Which of 13 films with (11-20) faces has a surface energy of 0.472 J/m², within 0.070 J/m²? The surface energy is calculated for one candidate at a time, with PET-OMat-S in UPET.

The following table shows the mean nearest-neighbour distance for each candidate, taken from earlier calculations.

| candidate | crystal structure | film | mean nearest-neighbour distance (Å) |
|---|---|---|---|
| HfZnO3(11-20) | R3c | 10.6 Å | 1.978 |
| La2ScFeO6(11-20) | P-6m2 | 3.8 Å | 2.034 |
| Ti3NbAl2C2(11-20) | P3m1 | 6.1 Å | 2.208 |
| Mg2SeS(11-20) | P3m1 | 10.4 Å | 2.455 |
| MgGeN2(11-20) | R-3m | 8.9 Å | 1.969 |
| Al3In2As3P2(11-20) | R3m | 8.1 Å | 2.435 |
| MoSi3C4(11-20) | P3m1 | 6.2 Å | 1.837 |
| Ga2SbP(11-20) | R-3m | 5.6 Å | 2.594 |
| InAu2BiSb2(11-20) | R3m | 7.0 Å | 2.769 |
| Al2SbAs(11-20) | R3m | 6.3 Å | 2.520 |
| GaAlP2(11-20) | P3m1 | 7.8 Å | 2.341 |
| Ag(11-20) | hcp | 5.9 Å | 2.861 |
| CaSi2(11-20) | R-3m | 5.8 Å | 2.565 |

Earlier results for films with (11-20) faces suggest a rule. A larger mean nearest-neighbour distance mostly comes with a lower surface energy. Candidates were chosen with this in mind.

The first candidate is HfZnO3(11-20). Its surface energy is 1.254 J/m².

This is too high. A crystal with a larger mean nearest-neighbour distance is next. This is Al3In2As3P2(11-20), with a mean nearest-neighbour distance of 2.435 Å. It gives 0.589 J/m².

The last two results define a straight line. It reaches the target near a mean nearest-neighbour distance of 2.515 Å. Al2SbAs(11-20), with 2.520 Å, is closest. It yields 0.589 J/m².

The result is above the target. So the next candidate has a larger mean nearest-neighbour distance: CaSi2(11-20), at 2.565 Å. It gives 0.752 J/m².

The value for CaSi2(11-20) moved away from the target, against expectation. The mean nearest-neighbour distance is therefore not the whole story. The search goes on. Since the result was above the target, I moved to a larger mean nearest-neighbour distance and took InAu2BiSb2(11-20) (2.769 Å). This gave 0.343 J/m².

A straight line through the last two results puts the target at a mean nearest-neighbour distance of about 2.705 Å. Of the remaining candidates, Ga2SbP(11-20) comes nearest, with 2.594 Å. It gives 0.460 J/m².

This is the crystal that was looked for. No further crystals were checked.